### Identifying a crystal with a target refractive index among crystals that contain oxygen

Which of 8 crystals that contain oxygen has a refractive index of 2.38, within 0.01? We calculated the refractive index with PBE+U in the unnamed code, one candidate at a time. The structures entering these calculations had been optimized with PBEsol. The band gap of each candidate, known from earlier calculations, is listed in the following table.

\begin{tabular}{lrr}
\hline
candidate & structure & band gap (eV) \\
\hline
BaTiO3 & P4mm & 2.346 \\
Zr3HfO8 & Amm2 & 4.149 \\
PbTiO3 & P4mm & 2.316 \\
HfTi3O8 & Amm2 & 3.198 \\
SrTiO3 & P4mm & 2.397 \\
Zr2HfTiO8 & Amm2 & 3.126 \\
TiGeO3 & P4mm & 1.763 \\
CaTiO3 & P4mm & 2.786 \\
\hline
\end{tabular}

For crystals that contain oxygen, earlier results indicate that the refractive index is mostly lower where the band gap is larger. The search made use of this relation.

The first candidate, Zr3HfO8, gives a refractive index of 2.33.

With the value below the target, the search moved to HfTi3O8, a crystal with a smaller band gap (3.198 eV), which gives 2.37.

This agrees with the target of 2.38 within the tolerance, so this crystal is the one sought, identified after two runs.